**Strain along [100] under uniaxial stress needed for a chosen transverse strain in PdPt3 (Cmmm)**

Question: at which strain along [100] under uniaxial stress does the transverse strain of PdPt3 (Cmmm) reach -0.19 %, within 0.04 %? We answer this with EAM calculations in LAMMPS 22 Jul 2025. Runs can be done at -1, -0.5, +0.5 and +1 % and nowhere else. Any answer has to come from one of these settings.

The first run, at -1 %, gives 0.39 %. So far the result is too high. From physics, a crystal that is stretched in one direction usually shrinks across it. The next setting is chosen on the side this points to. +0.5 % gives -0.19 %. This matches -0.19 % within the tolerance. No further runs are needed.